Screening crystals that contain arsenic by band gap

One at a time, 12 crystals that contain arsenic are calculated with PBE in CP2K until one reaches a band gap of 0.393 eV, within 0.040 eV. Before these calculations, all structures had been relaxed with PBEsol. The mean atomic mass is already known for every candidate:

| candidate | structure | mean atomic mass (u) |
|---|---|---|
| Mg3Pd3As4 | P-43m | 69.19 |
| MnPd2As | Heusler | 85.67 |
| Al2BAs3 | P3m1 | 48.26 |
| AlGa5As3P3 | Pmm2 | 57.77 |
| Al2Ga3Sb4As | Imm2 | 82.51 |
| AlFeAs2O6 | R3m | 32.87 |
| NiAs | NiAs type | 66.81 |
| TaNb2AsO10 | P4mm | 42.98 |
| Ga3In2AsN4 | P1 | 56.98 |
| Ni2AsP | P-6m2 | 55.82 |
| AlGa4In2As7 | Imm2 | 75.71 |
| NbAs2 | C2/m | 80.92 |

In earlier results for crystals that contain arsenic, those with a higher mean atomic mass mostly have a smaller band gap. The choice of candidate follows this trend.

1. Candidate one is AlGa4In2As7, at 0.252 eV.
2. This is too low, so the next candidate has a lower mean atomic mass: Mg3Pd3As4, at 69.19 u. It gives 0.000 eV.
3. The value of Mg3Pd3As4 went the wrong way, so the mean atomic mass does not settle the result on its own. The search continues. A lower mean atomic mass should raise the result, so Ni2AsP (55.82 u) follows and gives 0.000 eV.
4. The value falls short of the target, which points to a lower mean atomic mass. TaNb2AsO10, with 42.98 u, gives 0.910 eV.
5. Drawing a straight line through the two latest points gives a mean atomic mass near 50.27 u, so Al2BAs3 (48.26 u) is next. It gives 0.415 eV.

The search ends here. This crystal meets the target of 0.393 eV.